With PET-OMat-S in UPET 0.3.1, 14 crystals of space group C2/m are calculated one at a time until a Young's modulus within 10.0 GPa of 152.7 GPa is found.

Values of formation energy from earlier calculations are given for all candidates in the table below.

| candidate | formation energy (eV/atom) |
|---|---|
| In2NiPd | -0.3280 |
| TaV2WC4 | -0.3376 |
| Fe3Ni5Pt2 | -0.0881 |
| Sc5GaN6 | -1.6265 |
| Cu3Ir | 0.0843 |
| Zr2TiSnS8 | -1.1381 |
| YSc8AlGa2N12 | -1.5111 |
| MnCoPd2 | -0.0082 |
| TiNb2N3 | -1.2217 |
| Si3Pb2 | 0.3392 |
| LaFe2Ir2As12 | -0.4688 |
| ZrHf4TiN6 | -1.7996 |
| Au4Pd | -0.0766 |
| Nb3CN2 | -0.8293 |

Earlier work on crystals of space group C2/m shows that a higher formation energy is mostly found together with a lower Young's modulus, and this is used to direct the search.

1. Candidate 1: TaV2WC4. Result: 436.6 GPa.
2. This is too high, so a crystal with a higher formation energy is taken next: Si3Pb2, with 0.3392 eV/atom. It gives 63.3 GPa.
3. On a linear estimate the target corresponds to a formation energy of about 0.1771 eV/atom. Among those left, Cu3Ir lies closest with 0.0843 eV/atom. Its result is 154.1 GPa.

The result matches the target of 152.7 GPa, so this crystal is the one looked for, found after three runs.